Which biaxial strain in the (001) plane gives Cs2NiO2 (I4/mmm) a mean nearest-neighbour distance of 2.2320 Å, within 0.0010 Å? Each run is a SevenNet-l3i5+D3(BJ) calculation in SevenNet. Only the settings -2.4, -1.6, -0.8 and 0 % are open for runs.

First run at 0 %: 2.2253 Å. With the first run at one end of the range and its value too low, there is only one direction left to search. -0.8 % comes next and yields 2.2299 Å.

Still short of the target. Going further, to -1.6 %, gives 2.2350 Å. No available setting is within the tolerance. Between the neighbouring settings -1.6 % and -0.8 % the result passes 2.2320 Å, but neither value is near enough. -0.8 % is closer and gives 2.2299 Å. Drawing a straight line between the two results gives about -1.13 % as the crossing point.

All runs described above are listed below in the order in which they were made.

```
strain (%)  mean nearest-neighbour distance (Å)
0                                        2.2253
-0.8                                     2.2299
-1.6                                     2.2350
```